**Matching a prescribed Debye temperature within a set of crystals of space group P6_3/mmc**

The question here is which of 11 crystals of space group P6_3/mmc has a Debye temperature of 286 K, within 20 K. The Debye temperature is calculated for one candidate at a time with PET-MAD-S 1.6 in UPET.

From earlier calculations, the mean nearest-neighbour distance is available for every candidate. These values appear in the table that follows.

```
candidate  mean nearest-neighbour distance (Å)
Mg3Sn                                    3.145
Nb2BP                                    2.356
Zr2TiN                                   2.481
CuAu2Sn3                                 2.699
V4SiC3                                   2.099
NaAuTe                                   2.941
NaCuSi                                   2.585
Ga2Mo                                    2.499
ScAl3C3                                  2.064
HfNb2C                                   2.430
Si                                       2.356
```

Earlier results for crystals of space group P6_3/mmc show that those with a larger mean nearest-neighbour distance mostly have a lower Debye temperature. This guides the choice among the candidates.

With Si as the first candidate, the result is 594 K.

With the value too high, CuAu2Sn3 follows, having a larger mean nearest-neighbour distance of 2.699 Å. It gives 183 K.

Drawing a straight line through the last two results places the target near a mean nearest-neighbour distance of 2.613 Å. The closest remaining candidate is NaCuSi, with 2.585 Å, which yields 284 K.

With this result inside the tolerance, the search among crystals ends after three runs.